This experiment searches 12 crystals of four elements for a minimum direct gap of 0.22 eV, allowing 0.04 eV either way. Each candidate is calculated separately with SCAN, using VASP. All calculations start from structures that were relaxed earlier with rev-vdW-DF2.

The following table lists the candidates with their mean atomic mass, which is known beforehand.

| candidate | structure | mean atomic mass (u) |
|---|---|---|
| SnPbNF | Amm2 | 89.73 |
| Mo4Te2SeS5 | Cm | 73.19 |
| SnBiSbTe4 | R3m | 137.12 |
| GeSb2Te2Se2 | R3m | 104.18 |
| GaGe2BiS5 | P3m1 | 64.92 |
| SnPbTeS | R3m | 121.39 |
| GeBi2Sb2Te7 | P-3m1 | 135.61 |
| ScGe2SbS5 | P3m1 | 52.48 |
| Ge2As2Te4S | R3m | 93.06 |
| ScGe2SbTe5 | P3m1 | 105.55 |
| Mg2CdSnO4 | Pmm2 | 42.97 |
| MgGe2SnS5 | P3m1 | 49.84 |

The choice of candidates is guided by a trend seen in earlier results for crystals of four elements: where the mean atomic mass is higher, the minimum direct gap is mostly smaller.

1. Starting with MgGe2SnS5, the calculated minimum direct gap is 0.64 eV.
2. The value is too high. We move to a higher mean atomic mass and take SnPbNF (89.73 u), which gives 1.33 eV.
3. With SnPbNF the value moved away from the target, contrary to the rule of thumb. The mean atomic mass evidently does not decide everything, and the search goes on. Since the value is too high, the next crystal should have a higher mean atomic mass. The choice is SnBiSbTe4, at 137.12 u, and it yields 0.24 eV.

The result matches the target of 0.22 eV within the tolerance, and this crystal is the one sought. The search ends after three runs.